Using VASP and PBE, we search for the share of Ga replaced by Al at which Ga3InO6 (Cm) reaches a band gap of 1.63 eV within 0.07 eV. Calculations are available only at the following settings: 0, 16.7, 66.7, 83.3 and 100 %.

A first calculation at 16.7 % returns 1.83 eV.

This is too high. With one point we cannot tell which way to go, so a second run is made at 0 %. It gives 1.63 eV.

We have reached the target of 1.63 eV within the tolerance, so we stop.